Here 8 crystals that contain nitrogen are screened for a Fermi velocity of 4.8 ×10⁵ m/s, within 0.3 ×10⁵ m/s. The Fermi velocity of each candidate is computed separately with PW91 in Elk 10.4.9. The geometries used here come from an earlier relaxation with PBEsol. The mean atomic mass of each candidate is already known and listed below.

```
candidate  structure  mean atomic mass (u)
ScBN2         P4/mmm                 20.95
ZrMoN2         P-6m2                 53.80
WMoN2          P-3m1                 76.95
Cu2NF          P-4m2                 40.02
HfN        rock salt                 96.25
NbMoN2        P4/mmm                 54.22
ZrN        rock salt                 52.62
NbVN2         P4/mmm                 42.97
```

Earlier results for crystals that contain nitrogen show that those with a higher mean atomic mass mostly have a higher Fermi velocity. This guides the choice of candidates.

The search starts with Cu2NF, which gives 3.5 ×10⁵ m/s. Since the result is too low, ZrN is chosen next for its higher mean atomic mass of 52.62 u. It yields 10.3 ×10⁵ m/s. A straight line through the last two points indicates a mean atomic mass of about 42.43 u, and NbVN2, whose mean atomic mass of 42.97 u is the nearest among the rest, returns 4.8 ×10⁵ m/s. With this result, the target of 4.8 ×10⁵ m/s is met within the tolerance. The crystal sought has thus been found.